Among 16 crystals that contain magnesium, I searched for one with a band gap of 1.2 eV, within 0.1 eV. The calculations used r2SCAN in the unnamed plane-wave code, one candidate per run. From earlier calculations we have the formation energy for each candidate:

| candidate | formation energy (eV/atom) |
|---|---|
| Ca4Mg3Ge4Pb (P-43m) | −0.4888 |
| Mg2Ni3P (R-3m) | −0.4805 |
| Mg2GeSnP4 (I-4) | −0.4042 |
| Ca3Mg3N4 (C2) | −0.8221 |
| MgZnCd2Se4 (Amm2) | −0.9470 |
| MgZn2O3 (Imm2) | −2.0323 |
| Mg2SnSe3 (P-3m1) | −1.0639 |
| MgAlSi (P4/nmm) | 0.0026 |
| CaNdMg4 (F-43m) | −0.1104 |
| MgMoO4 (I4_1/a) | −2.4226 |
| MgZnSn6O8 (P1) | −1.4811 |
| Mg3Te2Se (P3m1) | −1.1719 |
| NaMgPO3 (Cmcm) | −1.7209 |
| La2MgGeO6 (R-3) | −3.1185 |
| MgZn5S6 (Pmm2) | −1.1022 |
| MgZn3S4 (R-3m) | −0.9307 |

The choice was guided by earlier results for crystals that contain magnesium. In those, a higher formation energy mostly came with a smaller band gap. The search began with MgZnCd2Se4. That gives 1.6 eV. The result is above the target. I moved to a crystal with a higher formation energy, Ca3Mg3N4 with −0.8221 eV/atom. It comes out at 1.2 eV. That settles it, after two runs in total.